Screening crystals of four elements for a given effective hole mass

Question: which of 11 crystals of four elements reaches an effective hole mass of 0.19 mₑ, within 0.02 mₑ? I compute candidates one by one using mBEEF in VASP.

I start from the band gaps of the candidates, which earlier calculations provide:

```
candidate    structure  band gap (eV)
LiGaSeS     I2_12_12_1            3.3
Al2GaSbP2         Imm2            1.2
Cd2SiSnP4          I-4            1.7
GaAgSnS4           I-4            1.8
LaYSc2O6        P4/mmm            3.1
LiGaSnS4           I-4            2.8
Be2GeSnAs4         I-4            1.1
ScAlIn2N4         P2/m            1.3
MgCd2HgS4        I-42m            1.8
LuScIn2N4         P2/m            2.1
ZnAlPS             R3m            2.9
```

Guide for the choice: in earlier results for crystals of four elements, crystals with a larger band gap have mostly had a larger effective hole mass.

Starting with LiGaSeS, I obtain 0.65 mₑ.

That is too high, so I turn to a crystal with a smaller band gap: LiGaSnS4, at 2.8 eV. It gives 0.79 mₑ.

Contrary to the rule of thumb, the result for LiGaSnS4 drifted away from the target. The band gap is not the only factor. Since the value exceeds the target, the next candidate should have a smaller band gap. The calculation for MgCd2HgS4, whose band gap is 1.8 eV, gives 0.59 mₑ.

Too high. I pick Al2GaSbP2, with a smaller band gap of 1.2 eV, and get 0.25 mₑ.

Fitting a straight line to the last two results gives a band gap of about 1.1 eV. The nearest candidate left is Be2GeSnAs4, at 1.1 eV, which gives 0.19 mₑ.

The result is close enough to 0.19 mₑ. I take this crystal as the answer.